### Selection of films with (11-20) faces by ionisation energy

The question considered here is which of 13 films with (11-20) faces has an ionisation energy of 4.80 eV, within 0.10 eV. The ionisation energy is calculated for one candidate at a time with PBEsol in SIESTA. Structural relaxation preceded these calculations and was carried out with LDA.

The band gap of each candidate, known from earlier calculations, is listed in the table below.

| candidate | crystal structure | film | band gap (eV) |
|---|---|---|---|
| Al2Ga5In3N10(11-20) | – | 8 Å, Al at the surface | 1.167 |
| BaCa2Sb2(11-20) | P-3m1 | 7.6 Å | 0.954 |
| GaInSbAs(11-20) | P3m1 | 8.5 Å | 1.079 |
| In3AsP2(11-20) | P3m1 | 6.2 Å | 0.451 |
| In4As3N(11-20) | R3m | 4.1 Å | 1.696 |
| Zn5TeSe4(11-20) | R3m | 4.0 Å | 2.932 |
| CdHgTeSe(11-20) | P3m1 | 6.6 Å | 1.643 |
| Y2ScInN4(11-20) | R-3m | 8.3 Å | 0.618 |
| KScO2(11-20) | R-3m | 7.9 Å | 3.108 |
| Y2Ga5In3N10(11-20) | – | 8 Å, Y at the surface | 1.376 |
| LiNbO3(11-20) | R3c | 10.1 Å | 3.052 |
| GaP(11-20) | wurtzite | 7.6 Å | 1.712 |
| Sc2Ga5In3N10(11-20) | – | 8 Å, Sc at the surface | 1.567 |

The selection is guided by a trend found earlier for films with (11-20) faces: those with a larger band gap tend to have a higher ionisation energy.

Starting with Al2Ga5In3N10(11-20), one obtains an ionisation energy of 5.45 eV. Being too high, this result points to a crystal with a smaller band gap. The choice falls on Y2ScInN4(11-20) (0.618 eV), which yields 3.11 eV. The last two results, joined by a straight line, suggest a band gap of about 1.014 eV. Among the candidates not yet calculated, BaCa2Sb2(11-20) (0.954 eV) is closest. It gives 3.35 eV. The value lies below the target. The search therefore turns to GaInSbAs(11-20), whose band gap of 1.079 eV is larger, and obtains 4.80 eV. This crystal therefore meets the requirement, and the search ends.